## Matching a required lattice thermal conductivity at 300 K within crystals that contain silicon

The search covers 12 crystals that contain silicon, and ends when a candidate with a lattice thermal conductivity at 300 K of 20 W/(m K), within 3 W/(m K), is found. Each PET-OMat-S calculation is done in UPET. Previously calculated values of the transverse speed of sound are as follows for each candidate.

```
candidate     structure  transverse speed of sound (km/s)
Si4Sn              C2/m                               3.7
SiC              P6_3mc                               7.6
Ag2SiTe3         Cmc2_1                               1.5
SiGePb             C2/m                               1.9
SiO2             P3_121                               4.1
TiSiC2              R3m                               4.4
Si7Sn             P-4m2                               4.1
SiO2             rutile                               6.9
HfPtSi     half-Heusler                               2.5
MgSiO3              R3c                               5.9
TiSiO4            I-4m2                               4.9
HfNiSi     half-Heusler                               3.2
```

In earlier results for crystals that contain silicon, those with a higher transverse speed of sound have mostly had a higher lattice thermal conductivity at 300 K. This trend, which holds for crystals that contain silicon, is used to guide the choice.

The search starts with Ag2SiTe3, which gives 0 W/(m K).

Since this lies below the target, the next candidate is HfPtSi, with a higher transverse speed of sound of 2.5 km/s. It gives 23 W/(m K).

This is the crystal being sought, so the search ends here.